One candidate at a time, the formation energy of 14 crystals of space group Imm2 is calculated with MACE-MPA-0+D3(BJ) in MACE until one comes to -1.11 eV/atom, within 0.10 eV/atom.

The table lists the mean nearest-neighbour distance of every candidate, taken from earlier calculations.

```
candidate  mean nearest-neighbour distance (Å)
Al3BiAs2                                2.4989
YScAl2O6                                1.9388
TaNbSb2                                 2.7779
MgZnPbS3                                2.5548
SiGeSn2O8                               1.8685
Ga2SeS2                                 2.3373
Mo2TeS3                                 2.4629
Al4GaN5                                 1.8948
Al4GaAs5                                2.4526
Al3PN2                                  1.9770
GaIn2AsP2                               2.4493
Al4GaSb5                                2.6554
TiAl2PbO6                               1.9260
Al4GaP5                                 2.3564
```

Among crystals of space group Imm2, a larger mean nearest-neighbour distance mostly goes with a higher formation energy, according to earlier results. The search uses this.

1. First calculated: TaNbSb2, at -0.06 eV/atom.
2. Too high. The next choice is Mo2TeS3, whose mean nearest-neighbour distance is smaller at 2.4629 Å. It yields -0.78 eV/atom.
3. A linear estimate from the last two results gives a mean nearest-neighbour distance of about 2.3185 Å. The closest remaining candidate is Ga2SeS2 (2.3373 Å), which yields -0.71 eV/atom.
4. Contrary to the rule of thumb, Ga2SeS2 is further from the target than the previous candidate. The mean nearest-neighbour distance is not the only factor. Since the value is above the target, a candidate with a smaller mean nearest-neighbour distance follows: YScAl2O6, at 1.9388 Å. Result: -3.49 eV/atom.
5. The value is below the target, so Al3PN2 comes next. Its mean nearest-neighbour distance, 1.9770 Å, is larger, and its result is -1.09 eV/atom.

This is the crystal that was looked for, after five runs.